Here the strain along [1-100] under uniaxial stress is varied until the calculated band gap of BN (P6_3/mmc) lies within 0.004 eV of 3.332 eV. All runs use LDA in GPAW 26.7.0. Before these calculations, the crystal structures had been relaxed with a different method, rev-vdW-DF2. Calculations are limited to a fixed set of settings, namely -0.8, 0, +0.8 and +1.6 %.

At +1.6 %, the starting point, the result is 3.299 eV.

With the starting setting at the edge of what is available and its result below the target, the search can only proceed in one direction. It moves to +0.8 %, where the calculation returns 3.333 eV. This meets the target within the allowed tolerance, and the search ends with two runs in total.